We want the biaxial strain in the (010) plane at which NbMo3N4 (C2/m) has an in-plane stress of -6.78 GPa. A deviation of up to 0.70 GPa is acceptable. The calculations use PBE in the unnamed code. The allowed settings are -1, -0.5, +0.5 and +1 %, and no others.

Step 1: run at +0.5 %. The value is 3.41 GPa. Physics helps here: more stretching needs more tensile stress. The current value is too high. So we move to -1 %. Its result is -6.91 GPa. This lies within the tolerance, so we are done.